A density of states near the Fermi level of 0.842 states/eV per atom, within 0.020 states/eV per atom, is to be found among 9 films that contain tantalum. Calculations with PBE in VASP are carried out for one candidate at a time.

For each candidate, the mean nearest-neighbour distance has already been calculated. The values are given below.

```
candidate        crystal structure                     film  mean nearest-neighbour distance (Å)
TaCu(10-10)                   R-3m                    4.8 Å                               2.6136
TaReSi4(100)                  C2/m                    4.0 Å                               2.5674
Ta5Nb2B7(110)                    –  11 Å, Nb at the surface                               2.2578
TaSiC2(11-20)                  R3m                    8.0 Å                               1.9126
TaV(100)                      Cmmm                    9.7 Å                               2.6255
HfTaN2(11-20)                P-6m2                    6.1 Å                               2.0954
TaN(10-10)                       –   8 Å, Ta at the surface                               2.0935
Ta2VC3(001)                      –  14 Å, Ta at the surface                               2.1384
Ta3Nb2N5(10-10)                  –   8 Å, Nb at the surface                               2.0922
```

The choice is guided by a trend seen in earlier results for films that contain tantalum: among them, a larger mean nearest-neighbour distance mostly goes with a higher density of states near the Fermi level.

The calculation is first performed for TaV(100), yielding a density of states near the Fermi level of 1.079 states/eV per atom. This result is too high, so a crystal with a smaller mean nearest-neighbour distance is taken next: Ta5Nb2B7(110), with a mean nearest-neighbour distance of 2.2578 Å. It gives 0.504 states/eV per atom. A crystal with a larger mean nearest-neighbour distance is needed because the last value is too low. The choice falls on TaReSi4(100) (mean nearest-neighbour distance 2.5674 Å), which gives 0.980 states/eV per atom. For a target of 0.842 states/eV per atom, the results and the rule of the search point to a mean nearest-neighbour distance between 2.2578 Å and 2.5674 Å. None of the candidates not yet computed has a mean nearest-neighbour distance in this range, and the search was therefore concluded after three runs. The closest result was that of TaReSi4(100), at 0.980 states/eV per atom.